The density of 12 crystals that contain calcium is calculated one by one with PET-OMAD-S in UPET until one comes within 0.1 g/cm³ of 5.3 g/cm³.

For every candidate, the mean atomic mass is known in advance. The values are as follows.

| candidate | structure | mean atomic mass (u) |
|---|---|---|
| CaZn2P2 | P-3m1 | 46.56 |
| Ca4Te3Se | P-4m2 | 77.76 |
| Ca2Mg3Si | R-3m | 30.19 |
| BaNaCa5LiN2 | Amm2 | 39.57 |
| Ca2GaPb | Amm2 | 89.27 |
| CaSeO4 | I4_1/a | 30.51 |
| NaCaP | P-62m | 31.35 |
| Ca2In2SbAs | Pm | 84.41 |
| CaZnC2O6 | R-3 | 22.55 |
| CaGaSnH | P3m1 | 57.38 |
| CaCl2 | rutile | 36.99 |
| CaZrIr4 | Pmma | 150.03 |

Among crystals that contain calcium, a higher mean atomic mass has mostly gone with a higher density in earlier results, and the search uses this as a guide.

For the first candidate, BaNaCa5LiN2, the calculated density is 2.2 g/cm³.

With the value too low, a candidate with a higher mean atomic mass follows. Ca4Te3Se, whose mean atomic mass is 77.76 u, gives 3.6 g/cm³.

The result lies below the target. The next candidate therefore has a higher mean atomic mass: Ca2GaPb, at 89.27 u, which gives 5.3 g/cm³.

With this, the search has found the crystal it was looking for after three runs.